Calculations with PET-OMat-S in UPET are used to answer one question: at which biaxial strain in the (0001) plane does InAg3 (P-3m1) reach an in-plane stress of 1.9 GPa, within 0.2 GPa? The choice is restricted. Runs are possible at -2.4, -1.2, +1.2 and +2.4 %, and not at values in between.

The first run, at +2.4 %, gives 2.4 GPa. Here the result is too high. Since more stretching needs more tensile stress, we can tell where to look rather than guess. The next run uses -1.2 %, and it yields -1.8 GPa.

Since the target falls between the values at -1.2 % and +2.4 %, we try +1.2 %, a setting in between. The result is 1.6 GPa. No setting gives a result within the tolerance. The target, 1.9 GPa, lies between the results for the neighbours +1.2 % and +2.4 %. The closer of these is +1.2 %, at 1.6 GPa. If we interpolate linearly, the target would be reached at about +1.6 %.